Calculations in VASP with LAK give the degree of spin polarisation near the Fermi level of one candidate at a time. The search covers 15 crystals that contain nitrogen. The target is 35 %, within 2 %. All structures come from an earlier relaxation with PBE.

The mean atomic mass of each candidate is already known:

```json
[
  {"candidate": "ZrTiN2", "structure": "P-6m2", "mean atomic mass (u)": 41.8},
  {"candidate": "ZrVN2", "structure": "P4/mmm", "mean atomic mass (u)": 42.5},
  {"candidate": "CrWN2", "structure": "Imm2", "mean atomic mass (u)": 66.0},
  {"candidate": "MnGeN2", "structure": "P3m1", "mean atomic mass (u)": 38.9},
  {"candidate": "VCo3N", "structure": "Pm-3m", "mean atomic mass (u)": 48.3},
  {"candidate": "TiW3CN3", "structure": "P3m1", "mean atomic mass (u)": 81.7},
  {"candidate": "HfNbCrN3", "structure": "I4mm", "mean atomic mass (u)": 60.9},
  {"candidate": "TaCrN2", "structure": "P4/mmm", "mean atomic mass (u)": 65.2},
  {"candidate": "FeMo3N4", "structure": "P2/m", "mean atomic mass (u)": 50.0},
  {"candidate": "Mn6FePtN2", "structure": "P4/mmm", "mean atomic mass (u)": 60.9},
  {"candidate": "VPbSbN", "structure": "P3m1", "mean atomic mass (u)": 98.5},
  {"candidate": "TaMn6PtN2", "structure": "P4/mmm", "mean atomic mass (u)": 73.4},
  {"candidate": "Mn6PtIrN2", "structure": "P4/mmm", "mean atomic mass (u)": 74.5},
  {"candidate": "Nb2VN3", "structure": "Immm", "mean atomic mass (u)": 46.5},
  {"candidate": "VNi3N", "structure": "Pm-3m", "mean atomic mass (u)": 48.2}
]
```

The choice is guided by earlier results. In crystals that contain nitrogen, a higher mean atomic mass mostly comes with a lower degree of spin polarisation near the Fermi level.

For TaMn6PtN2, the first candidate, the calculation gives 4 %. The value is below the target. Next is FeMo3N4, with a lower mean atomic mass of 50.0 u. It gives 9 %. That is too low. So a crystal with a lower mean atomic mass comes next: MnGeN2, whose mean atomic mass is 38.9 u. It gives 34 %. Close enough. This is the crystal with a result near 35 %, and no more candidates are needed.